Selection from films that contain indium by surface energy

Among 10 films that contain indium, a crystal with a surface energy of 0.535 J/m², within 0.010 J/m², is sought. Each candidate is calculated in turn with PET-MAD-S 1.6 using UPET 0.3.1. The table lists the mean nearest-neighbour distance of the candidates, as obtained in earlier calculations.

| candidate | crystal structure | film | mean nearest-neighbour distance (Å) |
|---|---|---|---|
| Ga2In2As3P(11-20) | R3m | 10.2 Å | 2.466 |
| KInTe2(101) | I4/mcm | 5.7 Å | 3.006 |
| AlIn2Sb3(010) | Imm2 | 6.8 Å | 2.739 |
| In5SbAs3P(11-20) | R3m | 6.5 Å | 2.622 |
| GaInSbN(11-20) | R3m | 7.8 Å | 2.138 |
| In4AsP3(11-20) | P3m1 | 10.5 Å | 2.543 |
| Sc2GaInN4(010) | P2_1/m | 7.9 Å | 2.049 |
| AlIn2Sb2As(11-20) | P3m1 | 8.8 Å | 2.643 |
| Al2In3Sb3As2(100) | Imm2 | 6.7 Å | 2.633 |
| Ga2InSb3(11-20) | P3m1 | 4.4 Å | 2.649 |

Among films that contain indium, those with a larger mean nearest-neighbour distance have mostly had a lower surface energy in earlier results, and the search uses this as a guide.

1. The first candidate is Ga2InSb3(11-20), with a calculated surface energy of 0.428 J/m².
2. This is below the target, so the next candidate has a smaller mean nearest-neighbour distance: Al2In3Sb3As2(100), with a mean nearest-neighbour distance of 2.633 Å. It gives 0.592 J/m².
3. This is above the target, so the next candidate has a larger mean nearest-neighbour distance: AlIn2Sb2As(11-20), with a mean nearest-neighbour distance of 2.643 Å. It gives 0.439 J/m².

The search ends without a match. From the results so far and the rule that guided the search, the wanted crystal should have a mean nearest-neighbour distance between 2.633 Å and 2.643 Å, but none of the untried candidates lies in that interval. The closest result was that of Al2In3Sb3As2(100), at 0.592 J/m².